Which of 9 crystals of space group P6/mmm that contain nitrogen has a volume per atom of 15.19 Å³, within 0.20 Å³? The volume per atom is calculated for one candidate at a time with PBE in VASP. For each candidate the mean atomic mass is known beforehand:

| candidate | mean atomic mass (u) |
|---|---|
| S3N2O | 23 |
| CaSi3N2 | 25 |
| AlIn3N2 | 67 |
| TaNbN2 | 75 |
| SiBN2 | 17 |
| Mg3ZrN2 | 32 |
| Mg3TiN3 | 23 |
| ZnAlC2N2 | 24 |
| La5N | 118 |

For crystals of space group P6/mmm that contain nitrogen, earlier results indicate that the volume per atom mostly rises with the mean atomic mass: a higher mean atomic mass usually means a larger volume per atom. This informs the selection.

S3N2O is taken first and gives 12.70 Å³. Too low, so the search turns to a higher mean atomic mass, choosing Mg3ZrN2 (32 u), which gives 13.36 Å³. From the last two results, a linear estimate gives a mean atomic mass of about 57 u. The closest candidate left is AlIn3N2 (67 u), which gives 18.04 Å³. No untried candidate has a mean atomic mass between 32 u and 67 u, the interval in which the sought crystal is expected to lie according to the results so far and the rule guiding the search. The search therefore closed with Mg3ZrN2 as the closest case, at 13.36 Å³.